# Selecting among crystals that contain phosphorus by Young's modulus

The aim is to identify one of 12 crystals that contain phosphorus with a Young's modulus of 91.3 GPa, accurate to 9.0 GPa, and PET-OMat-S calculations in UPET are carried out candidate by candidate. The formation energy of each candidate is known from earlier calculations and is listed in the following table.

| candidate | structure | formation energy (eV/atom) |
|---|---|---|
| GaAuAsP | Pmm2 | -0.04 |
| ZnPtP2 | R3m | -0.16 |
| Mg6Zn2PN | P4/mmm | -0.12 |
| In4Sb2PN | R3m | 0.13 |
| CdSnAsP | Cc | -0.11 |
| NbCrW2P2 | P4mm | -0.26 |
| Al4SbAs2P | P-42m | -0.40 |
| Al6Sb3As2P | P3m1 | -0.28 |
| Al2Ga3Sb2P3 | R3m | -0.27 |
| B3SbAsP | P3m1 | 0.10 |
| Al2Ga4As3P3 | Cm | -0.42 |
| AlGa3Au2P6 | Cm | -0.19 |

For crystals that contain phosphorus, earlier results show that the formation energy and the Young's modulus mostly move in opposite directions, with a higher formation energy usually coinciding with a lower Young's modulus, and the search made use of this.

The search starts with CdSnAsP, for which the calculation gives 66.8 GPa. Because the last value is too low, ZnPtP2 is chosen next for its lower formation energy of -0.16 eV/atom, yielding 27.6 GPa. Contrary to the guiding rule, the result for ZnPtP2 lies further from the target, so factors other than the formation energy also play a part. As the result falls short of the target, the search turns to a crystal with a lower formation energy, namely Al6Sb3As2P (-0.28 eV/atom), and obtains 81.5 GPa. As the result falls short of the target, the search turns to a crystal with a lower formation energy, namely Al4SbAs2P (-0.40 eV/atom), and obtains 91.9 GPa. The crystal thus satisfies the requirement, and the search concluded after four runs.